Search among crystals that contain silicon by Young's modulus

Among 13 crystals that contain silicon, the aim is a Young's modulus of 140.6 GPa within 6.0 GPa. Candidates are calculated one after another with SevenNet-l3i5 in SevenNet 0.13.0.

Earlier calculations give the following values of formation energy for the candidates.

```
candidate            formation energy (eV/atom)
GdPdRuSi2 (I-4m2)                       -0.8848
Ti2TaMoSi4 (Pmm2)                       -0.4697
Cd2Si2SbAs3 (C2)                        -0.0700
ZrHfCoNi3Si4 (P2)                       -0.8005
Si16Ge3C (P1)                            0.0680
ScInSi2O7 (C2)                          -2.7005
SiGe9 (Imm2)                             0.0005
Si3Ge3N8 (C2)                           -0.5308
ZrSiC2 (R3m)                             0.0768
Cu2HgSiTe4 (Pmn2_1)                     -0.1171
Mg14SiAs (Amm2)                          0.0087
Nb3Co3Si2Ge (P-6)                       -0.5858
PtIr2RuSi4 (Pm)                         -0.6742
```

Among crystals that contain silicon, a higher formation energy has mostly gone with a lower Young's modulus in earlier results, and the search uses this as a guide.

The search begins with Si3Ge3N8, which gives 300.6 GPa.

This is too high, so a crystal with a higher formation energy comes next: ZrSiC2, whose formation energy is 0.0768 eV/atom. It gives 137.3 GPa.

That is close enough to 140.6 GPa, so the search stops after two runs.